### Matching a wanted maximum atomic spin moment within crystals that contain oxygen

This search looks among 8 crystals that contain oxygen for one whose maximum atomic spin moment equals 0.5 μB, within 0.1 μB. Candidates are calculated one after the other with r2SCAN in the unnamed plane-wave code. The crystal structures used here were relaxed beforehand with PBE. Previous calculations have determined the density of states at the Fermi level of each candidate. These values are collected in the table below.

```json
[
  {"candidate": "Ti2GaCuO6", "structure": "P4/mmm", "DOS at the Fermi level (states/eV per atom)": 0.51},
  {"candidate": "TiRuPb2O6", "structure": "Fm-3m", "DOS at the Fermi level (states/eV per atom)": 0.24},
  {"candidate": "Y2ScTiO6", "structure": "I4/m", "DOS at the Fermi level (states/eV per atom)": 0.41},
  {"candidate": "TiRuPb2O6", "structure": "I4/m", "DOS at the Fermi level (states/eV per atom)": 0.25},
  {"candidate": "CsYCr2O6", "structure": "P4/mmm", "DOS at the Fermi level (states/eV per atom)": 0.18},
  {"candidate": "Sr2ZrVO6", "structure": "P4/mmm", "DOS at the Fermi level (states/eV per atom)": 0.20},
  {"candidate": "La2ScTiO6", "structure": "I4/m", "DOS at the Fermi level (states/eV per atom)": 0.38},
  {"candidate": "Sr2TiRuO6", "structure": "I4/m", "DOS at the Fermi level (states/eV per atom)": 0.22}
]
```

In earlier results for crystals that contain oxygen, the maximum atomic spin moment mostly falls as the density of states at the Fermi level rises, so that a higher density of states at the Fermi level goes with a smaller maximum atomic spin moment. The candidates are chosen accordingly.

1. For the first candidate, Ti2GaCuO6, the calculation gives 0.2 μB.
2. Since the value is too low, a candidate with a lower density of states at the Fermi level is chosen next. This is Y2ScTiO6, whose density of states at the Fermi level is 0.41 states/eV per atom, and its result is 0.5 μB.

With this result inside the tolerance, the crystal is identified, and the workflow stops after two runs.